Which of 11 crystals of three elements has an effective hole mass of 0.16 mₑ, within 0.04 mₑ? The effective hole mass is calculated with mBJ in VASP, one candidate at a time. Structural relaxation was done in advance, with PBEsol. Each candidate has a minimum direct gap from earlier calculations. These are listed below.

| candidate | structure | minimum direct gap (eV) |
|---|---|---|
| MgHgSe2 | P3m1 | 1.19 |
| Ga2InSb3 | R3 | 0.33 |
| ScGaO3 | R3m | 4.18 |
| TiHgO3 | R-3c | 2.71 |
| Zn3SeS2 | I-4m2 | 3.33 |
| AlIn2N3 | Cm | 1.60 |
| CdHg2Se3 | Imm2 | 0.64 |
| CdHg2S3 | Imm2 | 1.25 |
| Al7InN8 | Cm | 3.55 |
| Zn3HgS4 | Cm | 2.47 |
| Mg3Zn5O8 | Cm | 3.33 |

Earlier results for crystals of three elements show that those with a larger minimum direct gap mostly have a larger effective hole mass. This guides the choice of candidates.

1. The calculation for ScGaO3 comes first and yields 0.98 mₑ.
2. The result exceeds the target. Next comes Zn3SeS2, whose minimum direct gap is smaller at 3.33 eV. Result: 0.52 mₑ.
3. A straight line through the two latest results gives a minimum direct gap of about 2.66 eV. TiHgO3 comes nearest with 2.71 eV, and its result is 4.63 mₑ.
4. The result for TiHgO3 moved away from the target, against the rule of thumb. The minimum direct gap alone does not decide the outcome. The search continues. Since the value is above the target, the search moves to a smaller minimum direct gap. Ga2InSb3, at 0.33 eV, yields 0.09 mₑ.
5. Fitting a straight line to the last two points places the target near a minimum direct gap of 0.37 eV. CdHg2Se3, with 0.64 eV, is nearest among those left and yields 0.18 mₑ.

This matches 0.16 mₑ within the tolerance. The search ends here.